### Selection of a crystal by bulk modulus from crystals that contain bismuth

The search concerns 13 crystals that contain bismuth, of which one with a bulk modulus of 76.48 GPa (within 3.00 GPa) is wanted. Each bulk modulus is calculated separately with PET-OMAD-S in UPET.

Earlier calculations give the following values of the volume per atom for the candidates.

| candidate | volume per atom (Å³) |
|---|---|
| NbBiTe4 (Pmn2_1) | 30.262 |
| Zn2SiSnBi4 (I-4) | 31.994 |
| WBiAs (Pmn2_1) | 21.618 |
| Al2Ga5Bi3As4 (R3m) | 26.379 |
| SrCa2BiN (P4/mmm) | 24.413 |
| Bi8Se3S (P3m1) | 29.737 |
| GaBiSbP (Pmm2) | 26.967 |
| CaZn2BiAs (P3m1) | 23.435 |
| In6BiSb5 (P-4m2) | 35.084 |
| Ta2Nb2Bi3As (C2) | 21.093 |
| Ga3Bi2Sb (P3m1) | 30.581 |
| Ag2Bi (R-3m) | 21.459 |
| Li7BiO6 (R3) | 9.827 |

It is known from earlier results for crystals that contain bismuth that the bulk modulus is mostly lower when the volume per atom is larger. The search is directed accordingly.

As the first candidate, In6BiSb5 is calculated, and its bulk modulus comes out as 44.33 GPa. The result falls short of the target, and a candidate with a smaller volume per atom is therefore chosen, namely GaBiSbP (26.967 Å³). It yields 41.57 GPa. Contrary to the rule of thumb, GaBiSbP gives a value further from the target, which shows that the volume per atom is not the only factor. The search goes on. As the value is too low, Ta2Nb2Bi3As is calculated next, its volume per atom being smaller at 21.093 Å³. The result is 130.54 GPa. With a straight line through the last two results, the target is placed at a volume per atom of about 24.662 Å³. Of the candidates left, SrCa2BiN is nearest, at 24.413 Å³, and the result is 52.42 GPa. Linear estimation from the last two results gives a volume per atom of about 23.390 Å³. The nearest remaining candidate, CaZn2BiAs (23.435 Å³), is calculated and gives 48.72 GPa. The value obtained for CaZn2BiAs does not follow the expected tendency and moves away from the target. The volume per atom alone is thus not decisive, and the search proceeds. As the value is too low, Ag2Bi is calculated next, its volume per atom being smaller at 21.459 Å³. The result is 76.30 GPa. This crystal matches the target of 76.48 GPa, and the search is stopped.